# Screening films with (100) faces by ionisation energy

Among 11 films with (100) faces, I look for one with an ionisation energy of 4.9 eV, allowing 0.1 eV either way. Each candidate is calculated separately with revTPSS in VASP. All structures come from an earlier relaxation with PBEsol. For each candidate, the band gap is known from earlier calculations and is given here.

| candidate | crystal structure | film | band gap (eV) |
|---|---|---|---|
| Sc2GeTe2Se2(100) | Imm2 | 8.4 Å | 0.417 |
| In2TeS(100) | Pmn2_1 | 8.4 Å | 1.008 |
| Mg2SiSnO6(100) | – | 10 Å, Sn at the surface | 2.511 |
| BaHCl(100) | P4/nmm | 10.9 Å | 3.724 |
| GaIn4As4P(100) | I-4m2 | 8.4 Å | 1.027 |
| Cs3H3Br2F4(100) | – | 9 Å, Br at the surface | 4.517 |
| TiO2(100) | Pbcn | 9.1 Å | 2.552 |
| GaIn2As3(100) | I-4m2 | 8.4 Å | 0.986 |
| TiSiO4(100) | Cmmm | 15.6 Å | 1.072 |
| Ba2Mn2Se2OF2(100) | I4/mmm | 4.2 Å | 0.813 |
| MgSiO3(100) | – | 10 Å, Si at the surface | 3.405 |

Earlier results for films with (100) faces show that those with a larger band gap mostly have a higher ionisation energy. I use this to guide my choice.

I begin the search with MgSiO3(100) and obtain an ionisation energy of 6.5 eV. To bring the value down, I go to a crystal with a smaller band gap: TiSiO4(100) (1.072 eV). It gives 7.5 eV. Contrary to the rule of thumb, TiSiO4(100) takes the value further from the target. Evidently the band gap does not decide everything, and I continue. To bring the value down, I go to a crystal with a smaller band gap: Sc2GeTe2Se2(100) (0.417 eV). It gives 4.5 eV. A straight line through the last two results puts the target at a band gap of about 0.504 eV. Of the crystals left, Ba2Mn2Se2OF2(100) comes nearest, with 0.813 eV, and it gives 4.1 eV. The result for Ba2Mn2Se2OF2(100) moved away from the target, against the rule of thumb, so the band gap is not all that counts. I carry on with the search. To bring the value up, I go to a crystal with a larger band gap: GaIn4As4P(100) (1.027 eV). It gives 4.9 eV. This candidate is the one I wanted, found after five runs.